# Looking among crystals of space group R-3m for a given density

Question: which of the 13 crystals of space group R-3m has a density of 9.041 g/cm³, within 0.200 g/cm³? I calculate the density with PBEsol in VASP, one candidate at a time. For all candidates the mean atomic mass is known beforehand, as listed here:

| candidate | mean atomic mass (u) |
|---|---|
| AlRu | 64.0 |
| Ca2P | 37.0 |
| Al2Mo5 | 76.2 |
| Sn | 118.7 |
| Zr2Ti2VN5 | 39.9 |
| Sc2TiB6 | 22.5 |
| Al3Cu2 | 41.6 |
| MgTe2 | 93.2 |
| Co3Ir | 92.3 |
| VPbN2 | 71.5 |
| CePrH4 | 47.5 |
| Dy | 162.5 |
| Zr2V2C3N | 41.8 |

In earlier results for crystals of space group R-3m, mean atomic masses and densities mostly rise together, a higher mean atomic mass with a higher density. That guides which candidate I try. First candidate: MgTe2. Its density comes out as 4.789 g/cm³. Too low, so next a crystal with a higher mean atomic mass: Dy, at 162.5 u. It gives 9.011 g/cm³. This is the crystal I was looking for, and the search ends after two runs.